For WMo (Pmm2), I'm looking for the strain along [010] under uniaxial stress that gives a uniaxial stress of 3.01 GPa ± 0.70 GPa, using PET-OMAD-S in UPET. The settings we could run are -2.4, -1.2, +1.2 and +2.4 %. Nothing in between was computed.

Run 1 at -1.2 % comes out at -3.35 GPa.

The value so far is too low. Since more stretching needs more tensile stress, the next run goes to +1.2 %, which gives 3.26 GPa. That meets the target of 3.01 GPa within the tolerance. The search is finished.